Which strain along [110] under uniaxial stress gives Tl2CdSnTe4 (I-42m) a transverse strain of 0.353 %, to within 0.030 %? Calculations with PBE in VASP are used to find out. Consider only -1.5, -0.75, +0.75 and +1.5 %, since runs at any other setting are not possible here.

A first calculation at -0.75 % gives 0.176 %. The value so far is too low. Since a crystal that is stretched in one direction usually shrinks across it, the next setting is -1.5 %. It gives 0.363 %. This lies within the tolerance, and the search ends. An interpolation between the calculated points places an exact 0.353 % at roughly -1.460 %.